## Setting the density of YHF (half-Heusler) through the choice of pressure

The aim is the pressure that brings the density of YHF (half-Heusler) to 4.95 g/cm³, within 0.02 g/cm³. Calculations with r2SCAN in the unnamed plane-wave code answer this. Runs exist for 0, 4, 8 and 12 GPa and for no other setting.

The calculation at 0 GPa comes first and gives 4.61 g/cm³.

As pressure raises the density and the result so far is too low, the search moves to 8 GPa, giving 4.95 g/cm³.

This is within tolerance: 8 GPa gives 4.95 g/cm³, found in two runs.